Goal: the biaxial strain in the (001) plane at which NbP (I4_1md) has a mean nearest-neighbour distance of 2.519 Å, within 0.002 Å. Calculations with PBE in Quantum ESPRESSO 7.5. Settings other than -3, -2, -1 and 0 % cannot be run.

Start at -3 %, giving 2.508 Å. Value too low. Because stretching a crystal usually moves its atoms apart, the search moves to -1 %. Result: 2.533 Å. By a linear estimate the target lies at about -2.1 %. Next run at -2 %, the nearest setting: 2.520 Å. This lies within tolerance. No further runs are needed.